To identify a crystal with an effective hole mass of 0.4 mₑ (tolerance 0.1 mₑ) among 8 crystals of space group I-4, optB88-vdW calculations were run in SIESTA for one candidate at a time. Values of the minimum direct gap from earlier calculations are given for all candidates in the table that follows.

| candidate | minimum direct gap (eV) |
|---|---|
| Sr2SiGeN4 | 3.4 |
| Cd2SiGeN4 | 1.5 |
| Ba2SiGeN4 | 2.6 |
| ScZn2PN4 | 3.3 |
| Zn2GaPN4 | 3.0 |
| Zn2AlPN4 | 3.5 |
| AlAg2BS4 | 2.2 |
| Li2ZnSnSe4 | 1.3 |

Earlier results for crystals of space group I-4 showed that those with a larger minimum direct gap mostly had a larger effective hole mass. This guided the choice of candidates.

Starting with Sr2SiGeN4, we obtained 1.4 mₑ.

As the last result was too high, the search moved to a smaller minimum direct gap and took Li2ZnSnSe4 (1.3 eV), giving 0.4 mₑ.

This crystal was therefore the one sought, and the search ended.